# Volume per atom of SiC (P6_3mc) as a function of biaxial strain in the (0001) plane

Runs with r2SCAN in GPAW are used to find the biaxial strain in the (0001) plane at which SiC (P6_3mc) reaches a volume per atom of 10.177 Å³. A deviation of up to 0.050 Å³ is accepted. Calculations can be done for -2.4, -1.2, 0, +1.2 and +2.4 % and for no other setting.

At 0 %, the first run yields 10.395 Å³.

The current value is too high. The next setting follows from physics, because stretching a crystal usually gives it more volume. We choose -2.4 %. It yields 9.947 Å³.

A linear estimate from the last two runs points to about -1.2 %. We run at -1.2 %, the closest setting available. The result is 10.169 Å³.

This falls within the tolerance of the target value, 10.177 Å³. The search ends after three runs.